### Finding the biaxial strain in its plane at which HfSeS (single layer) reaches a target band gap

We look for the biaxial strain in its plane that brings the band gap of HfSeS (single layer) to 0.90 eV (tolerance 0.02 eV), using LDA in GPAW 26.7.0. These calculations use structures relaxed earlier with r2SCAN. Runs are possible only at -1, 0, +1 and +2 %.

At 0 %, the first result is 0.69 eV. The result falls short of the target. With one run the direction is unknown, so the next run uses +2 %, which gives 0.91 eV. The value falls within the tolerance. No further run is needed. By interpolation between the runs, exactly 0.90 eV would lie near +1.91 %.